A search among crystals that contain lithium for a chosen volume per atom

MACE-MPA-0 calculations in MACE, done one candidate at a time, are used to find which of 10 crystals that contain lithium has a volume per atom within 0.400 Å³ of 21.057 Å³. We already have the mean atomic mass for each crystal, as follows.

```
candidate	mean atomic mass (u)
Li3Au (Fm-3m)	54.4
Li2CdGeO4 (Pmn2_1)	32.9
LiCuSn2 (P-3m1)	77.0
Ca2Li2SbAs (Pmm2)	48.5
Li2TiO3 (C2/c)	18.3
LiZn3 (P6_3/mmc)	50.8
Li2GaInO4 (P-6m2)	32.8
Li2ScBiS4 (C2/m)	49.5
LiPt2Sn (P6_3/mmc)	129.0
Li2CdSiO4 (Pmn2_1)	27.3
```

We can use a trend from earlier results for crystals that contain lithium: those with a higher mean atomic mass mostly show a larger volume per atom.

We start with Li2ScBiS4, which gives 20.019 Å³. The result is too low. Going to a higher mean atomic mass leads us to Li3Au (mean atomic mass 54.4 u), with a result of 15.636 Å³. Li3Au does not follow the rule of thumb, since its result lies further from the target. So the mean atomic mass is not all that counts, and the search continues. Because the last result is too low, the next choice is LiCuSn2, a crystal with a higher mean atomic mass (77.0 u). It gives 21.319 Å³. This crystal meets the target within the tolerance, and no further candidates need to be checked.